Among 11 crystals of three elements, the task is to find one with an effective electron mass of 0.40 mₑ, within 0.02 mₑ. Candidates were run with LDA in SIESTA, one by one. The crystal structures were relaxed beforehand with PBEsol, a different method from the one used for the values here.

Previous calculations already provide the band gap for all candidates. They are collected in the table.

\begin{tabular}{lrr}
\hline
candidate & structure & band gap (eV) \\
\hline
ScAlN2 & Pna2\_1 & 2.44 \\
Sc2InN3 & P-3m1 & 0.92 \\
MgZnSe2 & P3m1 & 1.67 \\
SnSiO4 & P2 & 2.06 \\
SnSiO4 & I-4m2 & 1.82 \\
SrAgAs & P4\_2/mmc & 0.30 \\
LiH2N & I-4 & 3.14 \\
Zn3PbTe4 & P6\_3mc & 0.33 \\
Ge2TeS & Cm & 0.46 \\
Sc4InN5 & C2/m & 0.63 \\
Hf3Ge3N8 & P-6 & 1.52 \\
\hline
\end{tabular}

Earlier data on crystals of three elements point the way here. Those with a larger band gap mostly show a larger effective electron mass. First in line is Zn3PbTe4. Its effective electron mass is 0.15 mₑ. The result lies below the target. We therefore moved to a larger band gap and tried Sc2InN3 (0.92 eV), which gives 0.50 mₑ. A straight line through the last two results puts the target at a band gap of about 0.75 eV. Of the crystals left, Sc4InN5 comes nearest (0.63 eV), and it gives 0.40 mₑ. That matches the target of 0.40 mₑ, and the search ends with this crystal.